Calculations with r2SCAN, run in the unnamed plane-wave code, were used to find the share of Nb replaced by V that brings the lattice parameter a of Nb2O5 (C2/c) to 12.797 Å, allowing a deviation of 0.005 Å. For this question the available runs cover 0, 5, 8.33 and 12.5 % only.

A first calculation at 12.5 % returns 12.691 Å.

The opening run sat at the end of the available range and fell short of the target. Only one direction is left to try, so 8.33 % follows, with a result of 12.716 Å.

Still short of the target after a step in the right direction, the next run goes on to 0 % and gives 12.794 Å.

This meets the target of 12.797 Å within the tolerance, and the search is complete.